**The share of Zn replaced by Mg at which ZnS (zinc blende) reaches the wanted linear thermal expansion coefficient at 300 K**

The aim was a linear thermal expansion coefficient at 300 K of 4.77 ×10⁻⁶/K for ZnS (zinc blende), within 0.07 ×10⁻⁶/K, by adjusting the share of Zn replaced by Mg. All runs were PBEsol calculations in VASP 6.6.1. The set-up only allows runs at 0, 25, 75 and 100 %, so I can't check any intermediate values.

Starting at 100 %, I obtained 4.63 ×10⁻⁶/K. The first run used a setting at one end of the range, and its result was too low. That leaves only the settings on one side, so I tried 75 % next, which gave 4.99 ×10⁻⁶/K. So the search ends without a match. The target, 4.77 ×10⁻⁶/K, falls between the results for the neighbouring settings 75 % and 100 %, and neither is within the tolerance. The closest result is 4.63 ×10⁻⁶/K, for 100 %. On a straight line between the two, the target would be met at about 90 %.